Which of 9 crystals of space group P6_3/mmc has a net spin moment per atom of 0.5 μB, within 0.1 μB? Candidates are calculated one at a time with PBE+U using VASP.

Earlier calculations give the volume per atom for every candidate. They are listed here.

| candidate | volume per atom (Å³) |
|---|---|
| Cs3MgFe2F9 | 16.6 |
| VZn4InO7 | 12.5 |
| Cr2Cd4O7 | 14.4 |
| AlInCo4O7 | 11.9 |
| Eu2Al3Ir | 21.2 |
| EuRu2Ge | 18.4 |
| Gd2Ga3Cu | 19.5 |
| Ba3Ni2WO9 | 13.6 |
| Cs3MgCo2F9 | 16.2 |

Earlier results for crystals of space group P6_3/mmc show a trend. Those with a larger volume per atom mostly have a larger net spin moment per atom. This trend guides the choice of candidates.

1. For VZn4InO7, the first candidate, the net spin moment per atom is 0.2 μB.
2. The last result is too low. A larger volume per atom should help, so Ba3Ni2WO9 (13.6 Å³) is calculated. It gives 0.1 μB.
3. The result for Ba3Ni2WO9 moved away from the target, against the rule of thumb. So the volume per atom is not all that counts. The search goes on. Since the value is below the target, I choose Cr2Cd4O7, whose volume per atom is larger at 14.4 Å³. Its result is 0.5 μB.

This crystal meets the target. No further candidates were checked.